### Exercise: finding a wanted mean nearest-neighbour distance among crystals of space group I4/m

Problem: which of 16 crystals of space group I4/m has a mean nearest-neighbour distance of 2.1487 Å, within 0.0300 Å? We calculate the mean nearest-neighbour distance one candidate at a time, with PBEsol in the unnamed plane-wave code. The following table lists the mean atomic mass of each candidate, which is known beforehand.

```
candidate	mean atomic mass (u)
Sr2CdWO6	56.75
Sc5As4Se	60.34
Pt4Mo	175.25
Ta8Ni3Pt	151.56
Sr2ZrTiO6	41.03
CoCu4	62.62
Al4Co	33.37
Ta4NbC4	96.08
Sr2MgReS6	57.81
Sr2MgMoO6	39.15
Tl2TeS4	94.94
Sr2RuPbO6	57.95
CoAu4	169.36
CaWPb2O6	73.43
Sc4AlN5	27.68
CoAg4	98.08
```

We can use a trend found in earlier results for crystals of space group I4/m. In these crystals, the mean nearest-neighbour distance is mostly larger where the mean atomic mass is higher. That guides our choice. We start with Sr2MgReS6. The calculation gives 2.4842 Å. The last result lies above the target. We pick Sc4AlN5, since its mean atomic mass of 27.68 u is lower. Its result is 2.1537 Å. The tolerance is met. We have found the crystal after two runs.